**Biaxial strain in the (001) plane and the density of KLaTiO4 (P4/nmm)**

The aim was to find the biaxial strain in the (001) plane at which the density of KLaTiO4 (P4/nmm) reached 4.880 g/cm³, within 0.008 g/cm³. Each run was a PBEsol calculation in VASP. The settings open to the runs were limited to -2, -1, 0, +1 and +2 %.

The first calculation was done at 0 % and gave 4.921 g/cm³.

The value so far was too high. Since stretching a crystal usually lowers its density, the next run used +1 %, which gave 4.878 g/cm³. This met the target within the tolerance. In all, two runs were made.